This section seeks the strain along [0001] under uniaxial stress at which Zn2TeS (R3m) attains a mean nearest-neighbour distance of 2.4189 Å, to within 0.0004 Å, using PBE+U as implemented in VASP. Calculations are available only at -1.5, -1, -0.5 and 0 %, so the answer can be given only in terms of these settings.

Starting at 0 %, the first run returns 2.4274 Å. The value obtained so far is too high, and since stretching a crystal usually moves its atoms apart, the next run was placed at -1 %, which gave 2.4215 Å. A linear estimate based on the last two runs puts the target near -1.44 %. Since the closest setting available is -1.5 %, the run is made there, with a result of 2.4188 Å. Since this agrees with the target of 2.4189 Å within the tolerance, no further runs are needed.